Target minimum direct gap among crystals of three elements

Which of 15 crystals of three elements has a minimum direct gap of 3.16 eV within 0.10 eV is determined by PBEsol calculations in SIESTA, one candidate at a time. The formation energy of each candidate is known from earlier calculations:

| candidate | formation energy (eV/atom) |
|---|---|
| ZrGeO4 (P-4m2) | -2.3980 |
| CaZnF4 (Cmmm) | -3.2195 |
| YTaO4 (P2_1) | -3.3694 |
| YAlO3 (R32) | -3.2355 |
| RbAlBr4 (P2_1/c) | -1.6817 |
| KNaI2 (R-3m) | -1.6681 |
| Si2Ge3Sn (I-4m2) | 0.0623 |
| NaTaO2 (P6_3/mmc) | -2.4028 |
| NaTaO3 (Pnma) | -2.7904 |
| AlGa4As5 (Imm2) | -0.3553 |
| AgAsF4 (Pmn2_1) | -1.6054 |
| InBN2 (R3m) | -0.1473 |
| TiSnS4 (I-4) | -0.7379 |
| LuAuO2 (P6_3/mmc) | -2.2570 |
| SnC2O6 (C2) | -1.1050 |

In crystals of three elements, earlier results link a higher formation energy mostly to a smaller minimum direct gap. This trend guides which candidate comes next.

The minimum direct gap of ZrGeO4, the first candidate, comes out as 0.82 eV.

The value is below the target. A candidate with a lower formation energy, YTaO4 at -3.3694 eV/atom, gives 3.21 eV.

This lies within tolerance, so this crystal is the one sought.